## Finding the share of Sb replaced by As that gives GaSb (zinc blende) a wanted mean nearest-neighbour distance

For GaSb (zinc blende), we search for the share of Sb replaced by As that yields a mean nearest-neighbour distance of 2.490 Å, allowing a deviation of 0.010 Å. Each trial is a calculation with PET-OMAD-S in UPET 0.3.1. A run is possible at each of 0, 25, 50, 75 and 100 %, and these are the only settings we can use.

A first calculation at 0 % returns 2.646 Å. The first run already used a setting at one end of the available range, and its value came out too high. Only settings on one side of it are therefore left to try, so the search moves on to 50 %, which gives 2.522 Å. The direction was correct but the step not large enough, so we continue to 100 %, which gives 2.453 Å. Drawing a straight line through the two latest results, we expect the target near 73 %. We therefore run at 75 %, the closest setting available, and obtain 2.489 Å. That is within the tolerance around the target of 2.490 Å, which brings the search to an end.